The aim is to find the biaxial strain in the (001) plane at which SiGe (P2_1/m) has a strain normal to the plane of -1.3 %, to within 0.1 %. Calculations were carried out with Tersoff in LAMMPS. The setting may take the values -2.4, -1.2, +1.2 and +2.4 % and no others.

The value obtained at -1.2 %, the starting point, is 0.7 %.

So far the value is too high. It is known that a crystal that is stretched in a plane usually gets thinner across it. The search therefore continues with +2.4 %, and the result is -1.3 %. This value meets the target within the tolerance, and the search is therefore complete.